Among 12 crystals that contain niobium, we seek one whose transverse speed of sound is 4.08 km/s, within 0.08 km/s. Calculations with PET-OMat-S in UPET 0.3.1 check the candidates one at a time.

Here are the candidates with their mean atomic mass, which is already known.

<table>
<tr><th>candidate</th><th>structure</th><th>mean atomic mass (u)</th></tr>
<tr><td>NbIr3</td><td>Cu3Au type</td><td>167.39</td></tr>
<tr><td>ZrNbSi2</td><td>Pmc2_1</td><td>60.08</td></tr>
<tr><td>HfNb2WN2</td><td>P4mm</td><td>96.03</td></tr>
<tr><td>Sr2NbAlO6</td><td>P4/mmm</td><td>39.11</td></tr>
<tr><td>Nb4C3N2</td><td>C2/m</td><td>48.41</td></tr>
<tr><td>Sc2TiNbAg4</td><td>Pmm2</td><td>82.77</td></tr>
<tr><td>NbW5</td><td>Cmmm</td><td>168.68</td></tr>
<tr><td>TaNb3As2P2</td><td>Pmm2</td><td>83.93</td></tr>
<tr><td>TaNbMoC2</td><td>R3m</td><td>78.77</td></tr>
<tr><td>Ti3Nb2VN6</td><td>Amm2</td><td>38.70</td></tr>
<tr><td>NbW2Si5Ge</td><td>Cm</td><td>74.85</td></tr>
<tr><td>ZrTi3Nb2N6</td><td>P3m1</td><td>42.06</td></tr>
</table>

For crystals that contain niobium, earlier results point one way. When the mean atomic mass is higher, the transverse speed of sound is mostly lower. That helps decide which candidate to try. First up is Ti3Nb2VN6, with a transverse speed of sound of 4.61 km/s. To bring the value down, we need a higher mean atomic mass. NbW2Si5Ge has 74.85 u and gives 4.06 km/s. The result is within the tolerance of the target value. This crystal is the answer.